We want the biaxial strain in the (11-20) plane at which Ca2PI (R-3m) has a density of 3.427 g/cm³, to within 0.006 g/cm³. To find it we run PBEsol in CP2K 2026.2 at several settings. Runs are possible only at -2.4, -1.6, -0.8 and 0 %.

Our first setting is 0 %. It gives 3.384 g/cm³.

The value so far is too low. Since stretching a crystal usually lowers its density, the next setting to try is −1.6 %, which gives 3.465 g/cm³.

From the last two runs, a straight line predicts the target at roughly −0.85 %. The nearest setting on offer is −0.8 %. It yields 3.424 g/cm³.

This is close enough to the target of 3.427 g/cm³, and the search stops after three runs.

All runs from the steps above are gathered here in order of execution.

| strain (%) | density (g/cm³) |
|---|---|
| 0 | 3.384 |
| −1.6 | 3.465 |
| −0.8 | 3.424 |